## Tuning the electronic permittivity of BeSe (zinc blende) by varying the share of Se replaced by S

This search looked for the share of Se replaced by S that gave BeSe (zinc blende) an electronic permittivity of 5.697, within 0.040. The electronic permittivity was calculated with PBEsol, using Quantum ESPRESSO 7.5. Calculations could be done only for the settings 0, 25, 50, 75 and 100 %, and no values between or beyond these were available.

At 50 %, the first calculation gave 5.776. The value was above the target. Since one run could not show the direction, a second run was made at 75 %, which gave 5.585. Although the target of 5.697 fell between the results of 50 % and 75 %, neither of these neighbouring settings came within the tolerance, so the search found no setting. The nearest result was 5.776, obtained with 50 %. Linear interpolation placed the target at roughly 60 %.